To find the biaxial strain in the (0001) plane that brings the mean nearest-neighbour distance of Cd3SeS2 (P3m1) to 2.534 Å (tolerance 0.001 Å), we ran a series of PET-MAD-S 1.6+D3(BJ) calculations in UPET. Within this study, runs can be made at -3, -2, -1 and 0 % and at no other setting.

Starting from 0 %, we obtain 2.548 Å. At this stage the result was too high. It is known that stretching a crystal usually moves its atoms apart, so -1 % was chosen next, giving 2.541 Å. From a straight line through the two most recent points, the target lies at roughly -2.0 %. At -2 %, the closest setting available, we obtain 2.533 Å. This lies within the tolerance, and the search for 2.534 Å ended after three runs.